### On the biaxial strain in the (100) plane required for a given density of NbMo (Cmmm)

The task is to find the biaxial strain in the (100) plane at which the density of NbMo (Cmmm) reaches 8.976 g/cm³, within 0.030 g/cm³. This is answered by calculations with PBE in ABINIT 10.8.3. Only the settings -1.5, 0, +1.5 and +3 % are available for the runs.

Starting at 0 %, the calculation gives 9.317 g/cm³. The result so far is too high, and since stretching a crystal usually lowers its density, the setting +3 % is the appropriate next step. It gives 8.976 g/cm³. This is within the tolerance, and the search ends here.